This section locates, by HSE06 calculations in the unnamed code, the strain along [1-100] under uniaxial stress for which the transverse strain of Ti (P6/mmm) equals -0.561 % within 0.060 %. Calculations are available only at -2.4, -1.2, +1.2 and +2.4 %.

A first run at -2.4 % returns 0.575 %. The value so far is too high. Since a crystal that is stretched in one direction usually shrinks across it, the next run used -1.2 %, which gave 0.292 %. From the last two runs, a linear estimate puts the target at about +2.4 %. The closest available setting is +2.4 %, which gives -0.538 %. This value falls within the tolerance, and no further runs are needed.